## Finding the share of S replaced by Te that gives Cu2SeS (P3m1) a desired volume per atom

For Cu2SeS (P3m1), we searched for the share of S replaced by Te that brings the volume per atom to 20.008 Å³, allowing a deviation of 0.200 Å³, using PBEsol as implemented in GPAW. Runs are available at 0, 33.3, 66.7 and 100 % and at no other settings.

At 33.3 %, the starting point, the result is 18.913 Å³.

The value lies below the target. With only one point we cannot tell the direction, so we tried 0 % next and obtained 17.622 Å³.

The linear estimate based on the last two runs is about 62 %. Running at 66.7 %, the nearest setting on offer, gives 20.128 Å³.

The result falls within the tolerance, so this setting is the one we keep.